Find the strain along [001] under uniaxial stress for which the mean nearest-neighbour distance of PbO2 (Pa-3) equals 2.214 Å, within 0.001 Å. The calculations use MACE-MPA-0 and run in MACE. A calculation is possible at 0, +1.5, +3 and +4.5 %, but at no other setting.

First, a run at 0 %. This gives 2.230 Å. The first run used a setting at one end of the range, and its value is too high. Only settings on one side remain. The next run uses +3 %. It gives 2.215 Å. This meets the target of 2.214 Å within the tolerance. The search took two runs.